The task was to identify which of 10 crystals that contain gallium has a minimum direct gap of 3.292 eV within 0.100 eV. The minimum direct gap was computed successively for individual candidates with AM05 in VASP 6.6.1. Below, each candidate is listed together with its known mean atomic mass.

| candidate | structure | mean atomic mass (u) |
|---|---|---|
| AlGaS3 | Cm | 38.58 |
| LaGaO3 | R-3c | 51.33 |
| GaN | P6_3/mmc | 41.87 |
| GaAl3N4 | P-43m | 25.84 |
| Zn2GaIn3O8 | R-3m | 48.07 |
| AlGaSe3 | Cm | 66.72 |
| GaCuO2 | P6_3/mmc | 41.32 |
| Zn3GaInO6 | R3m | 43.33 |
| Ga3Sb2P | Imm2 | 80.61 |
| GaCuS2 | I-42d | 49.35 |

For crystals that contain gallium, earlier results indicate that the minimum direct gap is mostly smaller where the mean atomic mass is higher. The search made use of this relation.

We began with GaCuS2, for which the minimum direct gap is 0.897 eV.

To raise the result, we selected a crystal with a lower mean atomic mass: GaAl3N4, at 25.84 u. Its calculation yields 3.335 eV.

With the tolerance met, this crystal is identified as the one sought.